**Looking for a target mean nearest-neighbour distance among crystals that contain lutetium**

Using r2SCAN in VASP 6.6.1, we calculate the mean nearest-neighbour distance of 12 crystals that contain lutetium one by one until one comes within 0.05 Å of 2.74 Å. The mean atomic mass is already known for every candidate, as listed below.

```
candidate,mean atomic mass (u)
LuYZrTa (Pmm2),134
LuScO3 (R3m),54
LuYO3 (R-3c),62
LuY2AlN (P4/mmm),79
LuYSi2O7 (C2/m),39
LaLuYScO6 (R3),54
LaLuAl2O6 (P2_1/c),46
LuYO3 (P6_3/mmc),62
LuY3Al2O9 (P31m),43
LuAlSi2O7 (C2/c),34
Lu2TlAg (Heusler),166
LuSc2N3 (Immm),51
```

Among crystals that contain lutetium, a higher mean atomic mass has mostly gone together with a larger mean nearest-neighbour distance in earlier results, which helps guide the choice here.

We start with LuScO3, which gives 2.09 Å. The result is below the target, so we move to a higher mean atomic mass and try LuYZrTa, at 134 u. It gives 3.10 Å. That is too high, so we pick a crystal with a lower mean atomic mass next: LuY2AlN, whose mean atomic mass is 79 u. It gives 2.55 Å. The search ends here. From the numbers so far and the rule guiding the search, the crystal we want needs a mean atomic mass somewhere between 79 u and 134 u. None of the candidates still untested falls in that range, so we are stopping. The best we saw was LuY2AlN, with 2.55 Å.